Which of 14 crystals that contain potassium has a formation energy of −0.39 eV/atom, within 0.09 eV/atom? We calculate the formation energy for one candidate at a time with PBE in VASP 6.6.1.

For reference, the following table lists the volume per atom of each candidate, taken from earlier calculations.

| candidate | volume per atom (Å³) |
|---|---|
| KH2N (P2_1/m) | 14.0 |
| KGdRu2S6 (P4/mmm) | 20.3 |
| KNaGeF6 (F-43m) | 15.8 |
| KBa4Fe10As10 (I4/m) | 20.2 |
| Rb3KNi2O4 (Amm2) | 23.0 |
| KNa2Nb3O9 (P3m1) | 12.9 |
| KPbCl3 (cubic perovskite) | 36.9 |
| KW3O9 (P6mm) | 14.3 |
| KBi2 (cubic Laves) | 37.1 |
| K2Si2Pb2O7 (P-3) | 17.2 |
| KAuS5 (Ibam) | 27.8 |
| K6NiBi5 (Pmmn) | 41.4 |
| KZn2Ga2 (P4/nmm) | 22.2 |
| CsK3Cl4 (R-3m) | 35.2 |

Looking at earlier results for crystals that contain potassium, a larger volume per atom usually comes with a higher formation energy. The search makes use of this. Starting with Rb3KNi2O4, the calculation gives −1.15 eV/atom. The last result is too low, which points to a crystal with a larger volume per atom. For KAuS5, with 27.8 Å³, we get −0.35 eV/atom. This is the crystal we were looking for, so the search stops here.